The task is to pick out, from 12 crystals that contain hafnium, one with a bulk modulus of 114.12 GPa within 6.00 GPa. The candidates are calculated singly with PET-OMAD-S in UPET.

For each candidate, the formation energy is known from calculations done before. The values are:

```
candidate         structure  formation energy (eV/atom)
HfInIrRu              F-43m                      -0.578
Hf2Ru3MoSi3            Amm2                      -0.791
HfNb7N8                Cmmm                      -1.279
ZrHfRe2Si2             Amm2                      -0.814
Hf2Ti2CN3               R3m                      -1.711
Hf5Nb3N8               P2/m                      -1.674
ZrHfTi2Si4Ge4          C222                      -0.564
Hf3TiC4               Pm-3m                      -0.946
ZrHf2B6                R-3m                      -1.060
Hf2TaNbC4              Imm2                      -0.870
HfPdPb         half-Heusler                      -0.473
Hf3TiC2N2              P4mm                      -1.483
```

For crystals that contain hafnium, past results suggest that a lower bulk modulus usually comes with a higher formation energy. We pick candidates with that in mind. Starting with ZrHf2B6, we get a bulk modulus of 227.95 GPa. Too high. Going to a higher formation energy, we tried ZrHfTi2Si4Ge4 (-0.564 eV/atom) and got 122.55 GPa. Going by a linear estimate from the last two results, the target lies at a formation energy of about -0.524 eV/atom. The best match left is HfPdPb at -0.473 eV/atom, giving 111.83 GPa. With that, we have found the crystal we wanted, and no further candidates need checking.